Task: find the biaxial strain in the (0001) plane that brings the in-plane stress of NiSe (NiAs type) to −2.035 GPa (tolerance 0.400 GPa). Method: PBEsol, program: GPAW. Only the following settings are available for calculation: -2, -1, +1 and +2 %.

The search begins at −2 %, where the value is −4.419 GPa. The last result is too low, and more stretching needs more tensile stress. Accordingly, +1 % is tried next. It yields 2.111 GPa. A straight line through the last two runs reaches the target at about −0.9 %. The nearest available setting is −1 %, which gives −2.205 GPa. The deviation from the target −2.035 GPa is within the tolerance. The search ends here.